Calculations with SevenNet-l3i5 in SevenNet, carried out for one candidate at a time, are used to find which of 12 lithium-doped crystals has a substitution energy of 1.035 eV within 0.200 eV.

Values of change in volume per atom for the candidates, obtained in earlier calculations, are collected in the table below.

| candidate | crystal structure | defect | change in volume (%) |
|---|---|---|---|
| Ag4Br3Cl | Pm-3m | Li-doped, cell of 32 atoms | -0.6 |
| Al4CuRh | I422 | Li-doped, cell of 24 atoms | 0.5 |
| Al8Cu3Ru | C222 | Li-doped, cell of 36 atoms | 0.8 |
| Si3N4 | P6_3/m | Li-doped, cell of 42 atoms | 1.6 |
| AlNi | R-3m | Li-doped, cell of 32 atoms | 0.7 |
| Mn2GaTlCo4 | R-3m | Li-doped, cell of 32 atoms | 0.6 |
| CoNi3Si8 | Cmmm | Li-doped, cell of 24 atoms | 1.9 |
| Co | hcp | Li-doped, cell of 36 atoms | 0.4 |
| AuIrMo6 | Pm-3 | Li-doped, cell of 32 atoms | -0.8 |
| CaCu2O3 | Pmmn | Li-doped, cell of 24 atoms | -1.3 |
| Zn2CdSeS2 | P3m1 | Li-doped, cell of 24 atoms | -2.3 |
| Al4Ni3Cu | P4/mmm | Li-doped, cell of 32 atoms | 1.2 |

Among lithium-doped crystals, a larger change in volume per atom has in earlier results mostly gone together with a higher substitution energy, and the selection follows this relation.

The search begins with Li-doped CaCu2O3, whose substitution energy comes out as -2.109 eV. This is too low, so a crystal with a larger change in volume per atom is taken next: Li-doped Al4CuRh, whose change in volume per atom is 0.5 %. It gives 0.492 eV. The last two results, taken on a straight line, point to a change in volume per atom of about 0.9 %. The closest remaining crystal, Li-doped Al8Cu3Ru with 0.8 %, gives 0.563 eV. A result below the target calls for a crystal with a larger change in volume per atom. The next candidate, Li-doped Al4Ni3Cu (1.2 %), gives 0.827 eV. A linear estimate from the last two results puts the target near a change in volume per atom of 1.5 %. The nearest remaining candidate is Li-doped Si3N4, at 1.6 %, which yields 6.778 eV. The search ended without a match. The results so far and the rule that guided the search place the wanted crystal at a change in volume per atom between 1.2 % and 1.6 %, but none of the untried candidates lies in that range. The closest result was that of Li-doped Al4Ni3Cu, at 0.827 eV.